Here we look for a crystal with a surface energy of 1.086 J/m², within 0.090 J/m², among 13 films that contain niobium. One candidate at a time is calculated with r2SCAN using VASP 6.6.1. Earlier calculations give the mean nearest-neighbour distance of each candidate, listed in the table below.

| candidate | crystal structure | film | mean nearest-neighbour distance (Å) |
|---|---|---|---|
| Ta2NbP3(10-10) | P-62m | 4.9 Å | 2.505 |
| TaNb2CN2(110) | I4mm | 4.4 Å | 2.141 |
| TaNbCN(11-20) | P3m1 | 8.9 Å | 2.136 |
| TiNbO4(100) | I-4m2 | 3.9 Å | 1.876 |
| TiNbC2(110) | P4/mmm | 6.6 Å | 2.148 |
| NbInO4(001) | P2/c | 10.3 Å | 1.935 |
| Nb2Mo3(110) | I4/mmm | 4.5 Å | 2.574 |
| NbVO5(010) | Cm | 5.6 Å | 1.741 |
| Ta2NbIr(110) | Heusler | 4.5 Å | 2.645 |
| NbVBi2O8(100) | I-4m2 | 11.1 Å | 1.870 |
| TaNb3O8(010) | Cmmm | 7.0 Å | 1.944 |
| NbSiC2(11-20) | R3m | 9.6 Å | 1.907 |
| TaNbRu2(110) | P4/mmm | 6.4 Å | 2.655 |

What do earlier results for films that contain niobium tell us? Mostly, a larger mean nearest-neighbour distance goes together with a higher surface energy, and we will let this guide the choice. We begin with NbVBi2O8(100). Its calculated surface energy is 0.384 J/m². This is too low, so a crystal with a larger mean nearest-neighbour distance is taken next: TaNbCN(11-20), with 2.136 Å. It gives 2.841 J/m². From the last two results, a linear estimate points to a mean nearest-neighbour distance of roughly 1.946 Å. We try TaNb3O8(010), whose mean nearest-neighbour distance of 1.944 Å is nearest, and obtain 1.100 J/m². This is the crystal we were looking for, so the search is finished.